At what share of Si replaced by As does the distance to the site's neighbours of NiSi (Pnma) come to 2.4637 Å, to within 0.0020 Å? I looked for it with PBEsol, run in Quantum ESPRESSO. The runs are limited to 0, 6.25, 12.5 and 25 %.

Starting at 0 %, I got 2.4124 Å. My first run sat at the very end of the available settings. Its value came out too low. So the search can only move in one direction. I ran 12.5 % next. The result is 2.4639 Å.

That is within the tolerance, so the search stops here. For exactly 2.4637 Å, interpolation between the runs gives about 12.45 %.